**Search among films that contain tin for a target ionisation energy**

Among 13 films that contain tin, one with an ionisation energy of 5.013 eV (tolerance 0.100 eV) is sought. Each candidate is calculated in turn at the LDA level in VASP 6.6.1. All calculations used geometries relaxed beforehand with r2SCAN.

Values of band gap for each candidate, from earlier calculations, are listed below.

```
candidate       crystal structure             film  band gap (eV)
ZnSn2O3(100)                 C2/m            4.4 Å            0.8
Rb2SnBr6(111)               Fm-3m           18.4 Å            1.3
GeSnN2(010)                  Ima2           11.5 Å            0.6
GeSn(100)                    Pmna  8.6 Å, H-capped            0.5
CdSnAs2(11-20)               R-3m            4.0 Å            1.2
HfSnS4(110)                  Imma           10.3 Å            1.1
ZnSnAsP(010)                   Cc            4.1 Å            0.9
SnPbTe2(110)               P4/mmm           12.7 Å            0.7
Ge2SnO6(001)                 C2/c            5.3 Å            1.2
Sr2TiSnO6(100)               I4/m           11.2 Å            2.7
SnSeS(110)                   Imma           10.6 Å            0.5
SnSiO4(110)                C222_1           15.4 Å            2.6
HfSnO4(100)                  Cmmm           10.2 Å            1.1
```

The selection uses a trend from earlier results for films that contain tin: where the band gap is larger, the ionisation energy is mostly higher.

SnSiO4(110) is calculated first and gives 8.583 eV.

Since the value is above the target, SnPbTe2(110) is chosen next for its smaller band gap of 0.7 eV. It yields 4.575 eV.

A straight line through the last two results puts the target at a band gap of about 0.9 eV. Of the remaining candidates, ZnSnAsP(010) comes nearest (0.9 eV), and it gives 5.415 eV.

Fitting a straight line to the last two points, the target corresponds to a band gap near 0.8 eV. ZnSn2O3(100), at 0.8 eV, is the nearest candidate left and yields 4.897 eV.

Search status: closed, no match. Expected band gap of the wanted crystal: 0.8 eV to 0.9 eV, as inferred from the completed runs and the search rule. Untried candidates in this interval: none. Closest result: ZnSn2O3(100), with 4.897 eV.